We're looking among 9 films with (110) faces that contain silicon for one with a work function of 4.517 eV, give or take 0.020 eV. Each candidate is calculated with LDA in GPAW, one after the other. Each candidate's mean nearest-neighbour distance is already known from earlier calculations, and the table shows them.

```
candidate        crystal structure   film  mean nearest-neighbour distance (Å)
WMoSi4(110)                 P4/mmm  4.5 Å                                2.503
WSi2(110)                   I4/mmm  9.0 Å                                2.508
NbNiSi(110)           half-Heusler  5.9 Å                                2.350
W3Si4Ge2(110)                 C2/m  7.6 Å                                2.517
TiMoSi4(110)                  F222  6.0 Å                                2.429
CoNiSiGe(110)                 P4mm  6.6 Å                                2.297
TiTaSi2Ge2(110)               F222  8.4 Å                                2.533
MnFe2Si(110)               Heusler  7.7 Å                                2.318
TiWSi4(110)                   F222  6.0 Å                                2.431
```

For films with (110) faces that contain silicon, the mean nearest-neighbour distance and the work function have mostly moved in opposite directions in earlier results: a larger mean nearest-neighbour distance, a smaller work function. That tells us where to look next.

We start with MnFe2Si(110), and its work function comes out at 5.130 eV. We're over the target, so the next candidate should have a larger mean nearest-neighbour distance. TiTaSi2Ge2(110) has 2.533 Å, and it comes out at 4.437 eV. The linear estimate says a mean nearest-neighbour distance of about 2.508 Å. The best match left is WSi2(110), with 2.508 Å, and it comes out at 4.570 eV. A straight line through the last two results puts the target at a mean nearest-neighbour distance of about 2.518 Å. Of the crystals left, W3Si4Ge2(110) comes nearest with 2.517 Å, and it gives 4.534 eV. So this crystal is the match, and the search ends after four runs.